# Searching among crystals that contain tantalum for a crystal with a set density of states at the Fermi level

Goal: one of 8 crystals that contain tantalum with a density of states at the Fermi level of 1.62 states/eV per atom, within 0.01 states/eV per atom. Candidates are calculated singly with PBE in FLEUR.

The candidates and their known mean atomic mass are as follows.

```
candidate	structure	mean atomic mass (u)
Ti2TaNbSi2Ge2	Pmm2	71
ZrTa2	Fmmm	151
TaAlB4	Pmmm	42
TaInB4	Pmmm	57
TaZnB4	Pmmm	48
TaGaB4	Pmmm	49
TaSiC2	P6_3mc	58
Ta2WC3	P-3m1	97
```

In earlier results for crystals that contain tantalum, the density of states at the Fermi level was mostly higher when the mean atomic mass was higher. This guides the search.

First I calculate TaAlB4 and get 0.21 states/eV per atom. Below the target. A crystal with a higher mean atomic mass comes next, ZrTa2 with 151 u, giving 1.62 states/eV per atom. This meets the target: ZrTa2 has 1.62 states/eV per atom, found in two runs.